### Finding a crystal with a chosen volume per atom among crystals that contain mercury

Which of 13 crystals that contain mercury had a volume per atom of 36.3 Å³, within 0.6 Å³? To find out, we calculated the volume per atom of one candidate at a time, using PBE in VASP. Before starting, we collected the known mean atomic mass of each candidate in a table.

```
candidate            mean atomic mass (u)
CdHgAsBr (R3m)                     116.96
Cd2HgTe3 (I-4m2)                   134.70
RbHg2BO3F2 (R32)                    64.83
Zn4GaHgOs2 (R-3m)                  114.04
NaCuHgI4 (P222)                    113.53
HgPbTeS (P3m1)                     141.86
Mg2HgSn2S5 (I4/mmm)                 64.69
Cd4Hg2Se3S3 (P-3m1)                 98.66
CsK3Cd2Hg2Sb4 (Pm)                 113.60
La2CuHgSb4 (P-4m2)                 128.62
ZnIn4HgS8 (F-43m)                   70.12
Mg3CdHg2Te6 (Pm)                   112.68
ZnHgSeS (P3m1)                      94.25
```

We used a trend seen in earlier results for crystals that contain mercury: those with a higher mean atomic mass mostly had a larger volume per atom. This guided which candidate we picked.

1. The search started with Zn4GaHgOs2. The calculation gave 15.2 Å³.
2. The last value was too low, so we looked for a higher mean atomic mass. With 141.86 u, HgPbTeS fit, and it gave 35.9 Å³.

This was the crystal we had been looking for, so the search stopped here.